**Finding the pressure that gives Al4TeSeS2 (P3m1) its wanted volume per atom**

Calculations with r2SCAN+D3(BJ) in VASP 6.6.1 tell us at which pressure the volume per atom of Al4TeSeS2 (P3m1) equals 21.683 Å³ within 0.100 Å³. Only the settings 0, 1.5, 3 and 6 GPa are available for a run, and the search stays within them.

At 0 GPa, the first calculation yields 24.659 Å³. So far the value is too high. We know that pressure lowers the volume per atom. This points to 3 GPa as the next setting, and it yields 22.816 Å³. A straight line through the last two runs reaches the target at about 4.8 GPa. The nearest available setting is 6 GPa, and it gives 21.703 Å³. This lies within the tolerance, so the search stops after three runs.